Candidates for a target mean nearest-neighbour distance among crystals of two elements

Target: a mean nearest-neighbour distance of 2.0138 Å, within 0.0400 Å, among 14 crystals of two elements. Each candidate is calculated separately with SevenNet-l3i5 in SevenNet. Known mean atomic mass of the candidates:

| candidate | structure | mean atomic mass (u) |
|---|---|---|
| IrSi | P2_13 | 110.2 |
| SiC | P-6m2 | 20.0 |
| MnCd | CsCl type | 83.7 |
| SiO2 | P3_121 | 20.0 |
| Ge2Sn | P3m1 | 88.0 |
| GaCo3 | P6_3/mmc | 61.6 |
| RuAs2 | Pnnm | 83.6 |
| Al2Si | CdI2 type | 27.3 |
| SbO2 | C2/c | 51.3 |
| TiO2 | P3_221 | 26.6 |
| NbRe3 | Cmmm | 162.9 |
| Nb3Au | Pm-3n | 118.9 |
| ScAu2 | I4/mmm | 146.3 |
| ScNi5 | P6/mmm | 56.4 |

Among crystals of two elements, a higher mean atomic mass mostly goes with a larger mean nearest-neighbour distance, according to earlier results. The choice of the next candidate follows this trend.

1. Starting with SiC gives 1.7736 Å.
2. Since the result falls short of the target, the search turns to SbO2, whose mean atomic mass is higher, at 51.3 u. Its result is 2.0233 Å.

With a deviation from 2.0138 Å inside the tolerance, this crystal is the one sought.